**Search over share of Ga replaced by Al for a target lattice parameter a in GaAgO2 (R-3m)**

For GaAgO2 (R-3m), the share of Ga replaced by Al was sought at which the lattice parameter a equals 3.0393 Å to within 0.0060 Å, using SevenNet with SevenNet-l3i5. Calculations are available only at 0, 25, 50, 75 and 100 %.

The search was started at 100 %, where a value of 2.9173 Å was obtained.

The first run was made at the extreme end of the available settings, and its result was too low. Only settings on one side therefore remain, and 50 % was taken next. It gave 2.9711 Å.

This moved towards the target without reaching it. Continuing in the same direction, 25 % gave 3.0032 Å.

The last step went in the right direction but not far enough, so the next run was made further on, at 0 %. It gave 3.0366 Å.

The required value of 3.0393 Å is reproduced within the tolerance. No further settings were tried.